At what pressure is the maximum atomic spin moment of CuCrO2 (C2/m) equal to 2.72 μB, within 0.01 μB? mBJ calculations in VASP give the answer. All geometries come from an earlier relaxation with PBEsol. The search is limited to 0, 5, 10 and 20 GPa, as runs at other settings are not possible.

Starting at 20 GPa gives 2.63 μB. Starting at the extreme setting left a value that is too low. Every remaining setting lies on one side. The next run uses 10 GPa and gives 2.68 μB. A straight line through the last two runs reaches the target at about 2.0 GPa. The nearest available setting is 0 GPa, which gives 2.72 μB. 0 GPa gives 2.72 μB. That meets the target, after three runs.